A crystal with a minimum direct gap of 2.18 eV within 0.10 eV is sought among 11 crystals that contain phosphorus. The calculations, performed one candidate at a time, employ RPBE in GPAW 26.7.0. The geometries used here were obtained from an earlier relaxation with PBE.

The following table gives the known mean atomic mass for all candidates.

```
candidate        mean atomic mass (u)
GaPO4 (P3_121)                  27.45
AlInAsP (Pmm2)                  61.92
ScGa2BP4 (Pm)                   39.89
Al2Ga2AsP3 (Cm)                 45.16
Al2GaAsP2 (Cm)                  43.43
Zr2Co2SbP (R3m)                 75.51
AlIn3P4 (P-43m)                 61.92
Al4GaP5 (I-4)                   33.25
Li2TaPO6 (R-3)                  32.18
GaInP2 (R3m)                    61.62
Al5GaAs4P2 (Cm)                 47.19
```

As earlier results for crystals that contain phosphorus show, candidates whose mean atomic mass is higher usually have a minimum direct gap that is smaller. The search is steered by this trend.

Calculation of the minimum direct gap of Al2Ga2AsP3, the first candidate, gives 1.35 eV.

The result being too low, the search proceeds to Al4GaP5, whose mean atomic mass of 33.25 u is lower. It returns 2.17 eV.

Its result meets the target of 2.18 eV, so this is the crystal that was looked for.